We search among 10 crystals that contain selenium for a crystal with a Debye temperature of 516.61 K, within 4.00 K. We calculate the Debye temperature for one candidate at a time with SevenNet-0 in SevenNet.

The table below gives the volume per atom of every candidate from earlier calculations.

```
candidate      structure  volume per atom (Å³)
Cd3HgSe2S2          P3m1                 28.34
ZnCd3Te2Se2         P3m1                 31.33
ZrHf3Se8           P-4m2                 23.57
MgCd4Se2S3            Cm                 21.53
MgCd4HgSe3S3          Cm                 27.71
Zn6TeSe5            P3m1                 24.62
Ge6TeSe5              Cm                 25.27
Li4Mg2Sn2SeS7         P1                 23.32
Zn5Te3Se2             Cm                 27.09
Mg3SeO2            P-3m1                 13.03
```

The choice of candidates follows a trend seen in earlier results for crystals that contain selenium. In these, a larger volume per atom usually comes with a lower Debye temperature.

We start with Zn6TeSe5 and obtain a Debye temperature of 225.24 K. The result lies below the target, which points to Mg3SeO2 with its smaller volume per atom of 13.03 Å³. It yields 519.08 K. The crystal thus meets the target of 516.61 K, and no further candidate is needed.